Which of 10 crystals of space group I4/mmm has a density of 14.5 g/cm³ within 0.1 g/cm³? Candidates are calculated one after the other with CHGNet 0.3.0 in the chgnet package.

Candidates and their known mean atomic masses:

```
candidate    mean atomic mass (u)
Sr3Hf2O7                    60.99
K2La2Ti3O10                 38.80
Ti2Al12WMo                  43.71
CaCo2As2                    61.56
K2La2Zr3O10                 46.45
Ta2O5                       63.13
MnAu2                      149.63
SrCo2As2                    71.07
Sr2IrO4                     61.64
K2La2Hf3O10                 61.85
```

Among crystals of space group I4/mmm, a higher mean atomic mass has mostly been found together with a higher density in earlier results. This trend is used to select candidates.

Starting with Sr2IrO4, the result is 7.2 g/cm³. Below target. Next is SrCo2As2, with a higher mean atomic mass (71.07 u). Result: 6.4 g/cm³. For SrCo2As2, the value shifted in the wrong direction. The mean atomic mass therefore does not determine the result alone, and further candidates are needed. Since the value is below the target, MnAu2 is chosen next for its higher mean atomic mass of 149.63 u. It yields 14.5 g/cm³. This is the required crystal. The search is complete after three runs.